The question is which of 10 crystals that contain tellurium has a band gap of 1.581 eV, within 0.070 eV. The band gap is calculated for one candidate at a time with PBE0@PBE in GPAW 26.7.0. Before these calculations, all structures were relaxed with PBEsol.

Here is the mean atomic mass of each candidate, known beforehand.

```
candidate           mean atomic mass (u)
RbPTeH2O3 (Cm)                     36.76
Zn3CdTe4 (Pm)                     102.37
Y8Te3SO8 (P4/mmm)                  62.70
La8Te3Se3N4 (Pm)                   99.28
Cs2TeI6 (Fm-3m)                   128.31
ZnCdTe2 (I-42d)                   108.25
GaTlTeSe (P4/mbm)                 120.17
In2TeS (Pmn2_1)                    97.32
BeTe (zinc blende)                 68.31
Zn4TeSe3 (P-43m)                   78.25
```

The choice is guided by earlier results for crystals that contain tellurium. In these, crystals with a higher mean atomic mass mostly have a smaller band gap. The first candidate is Zn4TeSe3, and its band gap comes out as 2.736 eV. Too high, so I pick GaTlTeSe, whose mean atomic mass is higher at 120.17 u. Its result is 1.432 eV. A linear estimate from the last two results gives a mean atomic mass of about 115.38 u. The closest remaining candidate is ZnCdTe2 (108.25 u). Its result is 2.432 eV. Summary after three runs: the search found no crystal. With 1.581 eV as the target, the search rule and the results in hand place the wanted mean atomic mass between 108.25 u and 120.17 u, and no remaining candidate has a value there. The closest result was 1.432 eV, for GaTlTeSe.